Problem: which of 14 crystals that contain boron has a density of 5.27 g/cm³, within 0.20 g/cm³? The density is calculated with PET-OMat-S in UPET, one candidate at a time.

Known in advance is the mean atomic mass of every candidate:

| candidate | structure | mean atomic mass (u) |
|---|---|---|
| BP | R-3m | 20.9 |
| Fe5GeB2 | I4/mcm | 46.7 |
| In3BP4 | P-43m | 59.9 |
| Na3BSe2S | Cc | 38.5 |
| Sc2BN3 | C2/m | 23.8 |
| MnCrB8 | P2/m | 19.3 |
| CeB6 | Pm-3m | 29.3 |
| WB2 | R-3m | 68.5 |
| AlB4As5 | R3m | 44.5 |
| LaB2C2 | P4/mbm | 36.9 |
| NbB | rock salt | 51.9 |
| TlBS3 | P2_1/c | 62.3 |
| CuRuBC | Amm2 | 46.9 |
| BSb | zinc blende | 66.3 |

Guide for the choice: in earlier results for crystals that contain boron, the density is mostly higher where the mean atomic mass is higher.

For BP, the first candidate, the calculation gives 2.94 g/cm³. Too low. Next is LaB2C2, chosen for its higher mean atomic mass of 36.9 u, and it gives 5.30 g/cm³. Here the crystal meets the target of 5.27 g/cm³, and no further candidates need checking.